Task: find the pressure at which Cs3I2Br (C2/m) has a lattice parameter a of 18.80 Å, give or take 0.07 Å. Each run uses PBEsol in VASP 6.6.1. We can only run the calculations at 0, 1.5, 3 and 6 GPa.

The first run is at 3 GPa. It gives 17.87 Å. The current value is too low. It is known that pressure usually shortens the lattice parameters. This points towards 0 GPa, which gives 18.80 Å. The result falls within the tolerance. No further runs are needed.